Selecting a crystal from crystals that contain tellurium by its minimum direct gap

Among 8 crystals that contain tellurium, the workflow searches for one with a minimum direct gap of 2.2 eV within 0.1 eV. The minimum direct gap is obtained from mTASK calculations in VASP, one candidate at a time. Before these calculations, the structures had been relaxed with a different method, HSE06+D3. The mean atomic mass of each candidate is already known and is listed below.

\begin{tabular}{lrr}
\hline
candidate & structure & mean atomic mass (u) \\
\hline
SiTe2 & P2\_1/c & 94 \\
GaTe & R-3m & 99 \\
Te2C & rutile & 89 \\
Sb2TeSe2 & R-3m & 106 \\
TeH4CN2 & P2\_1/c & 21 \\
Ga7InTe3Se5 & P3m1 & 86 \\
TeCO & R3m & 52 \\
Bi2TeSe2 & R-3m & 141 \\
\hline
\end{tabular}

Earlier results for crystals that contain tellurium show that those with a higher mean atomic mass mostly have a smaller minimum direct gap. The next candidate is chosen with this in mind.

For the first candidate, TeCO, the calculation gives 4.4 eV.

To bring the value down, the next candidate should have a higher mean atomic mass. The choice is GaTe, at 99 u, which gives 1.6 eV.

By a straight line through the two latest results, the target lies near a mean atomic mass of 89 u. So next is Te2C, at 89 u: 2.1 eV.

This crystal is the one that was looked for, so the search ends here.